**Searching among films with (10-10) faces that contain silicon for a target surface energy**

Calculations with PBE in the unnamed code are used, one candidate at a time, to find which of 11 films with (10-10) faces that contain silicon has a surface energy of 1.83 J/m² to within 0.05 J/m².

Listed in the following table is the mean nearest-neighbour distance of each candidate, as obtained in earlier calculations.

```
candidate          crystal structure    film  mean nearest-neighbour distance (Å)
SiGe2Pb3C6(10-10)               P31m  10.4 Å                                2.000
NbReSi(10-10)                  P-62m   6.0 Å                                2.531
Co2NiSi6(10-10)                P-3m1  13.2 Å                                2.293
SiSnC2(10-10)                 P6_3mc  14.5 Å                                1.944
PdPtSi(10-10)                  P-62m  11.2 Å                                2.430
Zr3VRu3Si2(10-10)              P-62m  11.5 Å                                2.590
TiCoSi(10-10)                  P-62m  20.9 Å                                2.410
Ni3W2Si(10-10)              P6_3/mmc  12.3 Å                                2.433
TiReSi(10-10)                  P-62m   7.9 Å                                2.497
SiO2(10-10)                   P3_121  15.9 Å                                1.601
NiPdSi(10-10)                  P-62m  10.7 Å                                2.352
```

Among films with (10-10) faces that contain silicon, a larger mean nearest-neighbour distance has mostly gone with a higher surface energy in earlier results, and the choice of candidates follows this.

The first candidate is Ni3W2Si(10-10), with a surface energy of 2.86 J/m².

Next comes SiSnC2(10-10), chosen for its smaller mean nearest-neighbour distance of 1.944 Å because the last result was too high, and it yields 1.57 J/m².

Linear estimation from the last two results gives a mean nearest-neighbour distance of about 2.043 Å. Of the remaining crystals, SiGe2Pb3C6(10-10), at 2.000 Å, lies nearest, and it yields 0.99 J/m².

With SiGe2Pb3C6(10-10), the result departs from the target rather than approaching it, so mean nearest-neighbour distance does not account for everything. The search proceeds. Since the value is too low, a crystal with a larger mean nearest-neighbour distance is chosen next. This is TiCoSi(10-10), with 2.410 Å, and it gives 2.80 J/m².

From a straight line through the last two points, a mean nearest-neighbour distance of about 2.190 Å should meet the target. The nearest candidate left is Co2NiSi6(10-10), at 2.293 Å, giving 1.82 J/m².

With this result inside the tolerance, the search among crystals ends after five runs.